Out of 11 crystals that contain rhenium, one with a minimum direct gap of 4.336 eV is sought, within 0.200 eV. Each candidate is calculated in turn with HSE06@PBE in GPAW. Before these calculations, the structures had been relaxed with PBE.

The mean atomic mass of every candidate is known beforehand:

| candidate | mean atomic mass (u) |
|---|---|
| SrReH9 (P6_3/mmc) | 26 |
| Li2IrReO6 (R-3) | 49 |
| NaReO4 (I4_1/a) | 46 |
| NaReS4 (I4_1/amd) | 56 |
| AgReS4 (I4_1/amd) | 70 |
| BaReH9 (P6_3/mmc) | 30 |
| RbReO4 (I4_1/a) | 56 |
| AgReO4 (I4_1/a) | 60 |
| ReTeS (F-43m) | 115 |
| CaReH9 (P6_3/mmc) | 21 |
| TlReS4 (I4_1/amd) | 86 |

Previous results for crystals that contain rhenium suggest a link: a higher mean atomic mass mostly comes with a smaller minimum direct gap. The choice of candidates follows this.

First comes Li2IrReO6, with a minimum direct gap of 1.467 eV. The result is below the target. A crystal with a lower mean atomic mass is next, CaReH9 at 21 u, and it gives 4.457 eV. With 4.457 eV, CaReH9 meets the target. In total, two runs were made.